## Finding the biaxial strain in the (0001) plane at which NbSeS (R3m) reaches a target volume per atom

I search for the biaxial strain in the (0001) plane that brings the volume per atom of NbSeS (R3m) to 20.2 Å³ ± 0.1 Å³, calculating with PBE+D3(BJ) in VASP. I can run calculations only at the following settings: -1.6, -0.8, 0, +0.8 and +1.6 %.

The first run, at −1.6 %, gives 19.1 Å³. The value so far is too low. Since stretching a crystal usually gives it more volume, I moved to 0 %, which gives 19.7 Å³. A linear estimate from the two latest runs gives about +1.33 %. The closest setting I can use is +1.6 %. It gives 20.2 Å³. That is within the tolerance, so the search ends here.